Which of 11 crystals that contain niobium has a formation energy of −0.727 eV/atom within 0.100 eV/atom? Candidates are calculated one after the other with MACE-MPA-0 in MACE. Values of mean nearest-neighbour distance for each candidate, from earlier calculations, are listed below.

```
candidate   structure  mean nearest-neighbour distance (Å)
NbRe             Cmmm                                2.734
Ta3NbSe10        P4mm                                2.464
ZrTiNb2O8          Pm                                2.044
HfNbC2          Fd-3m                                2.276
NbGeO4           P2/c                                1.943
Ti2NbRu3       P4/mmm                                2.667
NbP2             C2/m                                2.447
BaSrScNbO6     P4/nmm                                2.181
TiTaNbCo9        P4mm                                2.560
NbMo2Si5Ge         Cm                                2.609
ZrNb3Si4         Pmm2                                2.607
```

The selection uses a trend from earlier results for crystals that contain niobium: where the mean nearest-neighbour distance is larger, the formation energy is mostly higher.

1. First run: TiTaNbCo9, with a formation energy of −0.220 eV/atom.
2. Above target. Next is NbP2, with a smaller mean nearest-neighbour distance (2.447 Å). Result: −0.704 eV/atom.

This meets the target of −0.727 eV/atom, so the search ends with this crystal after two runs.